The task is to find, among 10 aluminium-doped crystals that contain germanium, a crystal with a substitution energy of 0.499 eV, within 0.060 eV. Each candidate is calculated in turn with PET-OMAD-S in UPET 0.3.1. For each candidate, the change in volume per atom is known from earlier calculations and appears below.

<table>
<tr><th>candidate</th><th>crystal structure</th><th>defect</th><th>change in volume (%)</th></tr>
<tr><td>GeSiC2</td><td>R3m</td><td>Al-doped, cell of 28 atoms</td><td>1.100</td></tr>
<tr><td>Si3Ge2Sn</td><td>P3m1</td><td>Al-doped, cell of 24 atoms</td><td>0.912</td></tr>
<tr><td>SiGe4</td><td>R-3m</td><td>Al-doped, cell of 70 atoms</td><td>0.255</td></tr>
<tr><td>Si6GeC3</td><td>Cm</td><td>Al-doped, cell of 30 atoms</td><td>5.563</td></tr>
<tr><td>NiPdSiGe</td><td>Pm</td><td>Al-doped, cell of 32 atoms</td><td>-0.322</td></tr>
<tr><td>CaAu2Ge2</td><td>I4/mmm</td><td>Al-doped, cell of 25 atoms</td><td>-0.178</td></tr>
<tr><td>SiGe2Sn</td><td>P3m1</td><td>Al-doped, cell of 36 atoms</td><td>-1.068</td></tr>
<tr><td>SiGe6Sn</td><td>P3m1</td><td>Al-doped, cell of 32 atoms</td><td>-1.458</td></tr>
<tr><td>Ti4Co7Ge6</td><td>Im-3m</td><td>Al-doped, cell of 34 atoms</td><td>0.074</td></tr>
<tr><td>SiGeO4</td><td>Cmmm</td><td>Al-doped, cell of 24 atoms</td><td>2.001</td></tr>
</table>

Among aluminium-doped crystals that contain germanium, a larger change in volume per atom has mostly gone with a higher substitution energy in earlier results, which helps us decide what to try.

We start with Al-doped Si3Ge2Sn, whose substitution energy comes out as 0.074 eV. That is too low, so the next candidate should have a larger change in volume per atom: Al-doped SiGeO4, with 2.001 %. It gives 1.123 eV. Drawing a straight line through the two latest results suggests a change in volume per atom of about 1.353 %. The closest remaining candidate is Al-doped GeSiC2 (1.100 %), which gives 0.376 eV. This search ends without a hit. The guiding rule, together with the three runs made, suggests a change in volume per atom somewhere from 1.100 % to 2.001 %, yet every candidate left to try sits outside that range. The nearest value came from Al-doped GeSiC2, at 0.376 eV.